**Screening crystals of space group P3 for a target transverse speed of sound**

Calculations with MACE-MPA-0 in MACE are used to identify which of 11 crystals of space group P3 has a transverse speed of sound of 2.35 km/s, within 0.06 km/s. The candidates are treated one at a time. Values of the mean nearest-neighbour distance, known from earlier calculations, are tabulated below for all candidates.

```
candidate     mean nearest-neighbour distance (Å)
Ta2WN3                                      2.050
Si9SnC2                                     2.024
Pd6SiGe2                                    2.500
Ta2MoN3                                     2.053
Ta3Nb2VN6                                   2.036
SrLi2MgAsPO8                                1.792
Ta2VN3                                      2.022
BaLi2MgAsPO8                                1.811
Tl2SnBiAsS6                                 2.582
Sc2AlGa3PN5                                 2.007
Si9Sn2C                                     2.233
```

In earlier results for crystals of space group P3, the mean nearest-neighbour distance and the transverse speed of sound mostly move in opposite directions: a larger mean nearest-neighbour distance goes with a lower transverse speed of sound. This is used to select candidates. The search begins with Ta2VN3, which gives 2.83 km/s. Since the value is too high, a candidate with a larger mean nearest-neighbour distance follows, namely Ta2MoN3 with 2.053 Å. The calculation gives 2.35 km/s. This identifies the crystal sought, after two runs.